# Search over pressure for the wanted density of Hg2BrN (R3m)

We want the pressure at which the density of Hg2BrN (R3m) comes to 9.71 g/cm³, give or take 0.06 g/cm³, and we are finding it with PET-OMat-S+D3(BJ) in UPET 0.3.1. The available settings are 0, 2, 4 and 8 GPa, and nothing in between can be run.

We started at 4 GPa and got 9.21 g/cm³.

So far the result is too low. Since pressure raises the density, we moved to 8 GPa next, and that gave 9.72 g/cm³.

This meets the target of 9.71 g/cm³ within the tolerance, and the search is finished.

An interpolation between the runs puts the setting for exactly 9.71 g/cm³ at about 7.92 GPa.